At which pressure does the minimum direct gap of AlSb (zinc blende) reach 3.348 eV, within 0.050 eV? Calculations with G0W0@PBE in ABINIT are used to find out. For the record, PBEsol was used to relax the crystal structures before these values were calculated. Runs can be done only at 0, 2, 4 and 8 GPa, and at no other settings.

At 0 GPa, the first result is 2.279 eV. Run one used an extreme setting, and its value was too low. That leaves settings on one side only, and 4 GPa comes next, giving 2.855 eV.

Drawing a straight line through the last two results puts the target near 7.4 GPa. We run the nearest available setting, 8 GPa, and get 3.319 eV. The run at 8 GPa gives 3.319 eV and meets the target. The search took three runs in total.